Screening crystals that contain phosphorus for a target basal-plane phonon-limited hole mobility at 300 K

This study searches among 10 crystals that contain phosphorus for one with a basal-plane phonon-limited hole mobility at 300 K of 120 cm²/(V s), to within 6 cm²/(V s), calculating candidates one by one with PBEsol in Quantum ESPRESSO 7.5. Mobilities combine HSE06 bands (VASP) with GGA electron–phonon couplings (Quantum ESPRESSO). Earlier calculations provide the effective hole mass for every candidate. These values are collected in the following table.

```
candidate,structure,hole mass (mₑ)
AlB2PN2,P3m1,0.37
AlP,wurtzite,0.43
AlInP2,P-4m2,0.24
GaBPN,P3m1,0.39
GaAlP2,P3m1,0.32
AlB2PN2,I-4m2,0.37
AlInP2,R3m,0.25
Al2SbP,P-4m2,0.23
GaInP2,R3m,0.16
GaAlP2,P-4m2,0.27
```

Earlier results for crystals that contain phosphorus show that those with a larger effective hole mass mostly have a lower basal-plane phonon-limited hole mobility at 300 K. This trend guides the choice of the next candidate.

We begin with GaAlP2 (P3m1), for which the calculation gives 190 cm²/(V s).

To bring the value down toward the target, we move to a larger effective hole mass with AlB2PN2 (P3m1), whose effective hole mass is 0.37 mₑ. Its result is 123 cm²/(V s).

Its result matches the target of 120 cm²/(V s) within the tolerance, so the search stops after two runs with this crystal.